**Searching crystals of space group I-42d for a target minimum direct gap**

Which of 8 crystals of space group I-42d has a minimum direct gap of 4.9 eV, within 0.1 eV? The minimum direct gap is calculated with PBE in FLEUR MaX-R8.1, one candidate at a time. Before these calculations, the structures were relaxed with PBEsol. The table below gives the known mean atomic mass of each candidate.

| candidate | mean atomic mass (u) |
|---|---|
| LiBO2 | 12.4 |
| AlAgSe2 | 73.2 |
| ZnSiAs2 | 60.8 |
| AlAgS2 | 49.7 |
| NaPN2 | 20.5 |
| MgSiN2 | 20.1 |
| GeSe2 | 76.9 |
| AlAgTe2 | 97.5 |

Since earlier results for crystals of space group I-42d show that those with a higher mean atomic mass mostly have a smaller minimum direct gap, the mean atomic mass of each candidate offered a guide to where its minimum direct gap would lie.

LiBO2 is calculated first. Its minimum direct gap is 7.5 eV.

This is above the target, and AlAgS2 is chosen next for its higher mean atomic mass of 49.7 u. It yields 1.9 eV.

A straight line through the last two results puts the target at a mean atomic mass of about 29.7 u. Of the candidates left, NaPN2 comes nearest (20.5 u), and it gives 4.9 eV.

The crystal therefore meets the condition, and no further candidates need to be checked.